**Determination of the thickness of a film with (11-20) faces at which MgTe (wurtzite) attains a target mean nearest-neighbour distance**

For MgTe (wurtzite), the thickness of a film with (11-20) faces giving a mean nearest-neighbour distance of 2.7593 Å, with a tolerance of 0.0003 Å, was searched for. The calculations were carried out at the PBE level using VASP 6.6.1. No runs can be carried out except at 6.9, 9.2, 11.5 and 13.8 Å.

Initially, 11.5 Å was used, and 2.7711 Å was obtained. With the value above the target and only one run available, a second point was required. At 6.9 Å, 2.7593 Å was obtained. The tolerance is met, and the search is concluded with two runs in total.